### Finding a crystal with a target density among crystals of space group P-31m

Here the search is over 9 crystals of space group P-31m for a density of 7.80 g/cm³, allowing 0.10 g/cm³. The calculations are done one at a time with r2SCAN in VASP 6.6.1. The mean atomic mass is already known for every candidate, as listed below.

| candidate | mean atomic mass (u) |
|---|---|
| GaSiO3 | 29 |
| SrBi2S6 | 78 |
| SrNi2O6 | 33 |
| LiAlPb2O6 | 54 |
| Mn6O | 49 |
| SrPd2O6 | 44 |
| Nb6C5N | 53 |
| GeSb2O6 | 46 |
| Zr10AlCd6Sn | 96 |

Earlier results for crystals of space group P-31m suggest that a higher mean atomic mass usually goes with a higher density, and we use that to guide the choice. I started with GaSiO3, whose density comes out as 4.22 g/cm³. That is too low, so the next candidate should have a higher mean atomic mass: LiAlPb2O6, with 54 u. It gives 7.97 g/cm³. Fitting a straight line to the last two results suggests a mean atomic mass of about 53 u. Among the remaining candidates, Nb6C5N (53 u) is nearest, and it gives 7.87 g/cm³. This crystal matches the target within tolerance, which ends the search.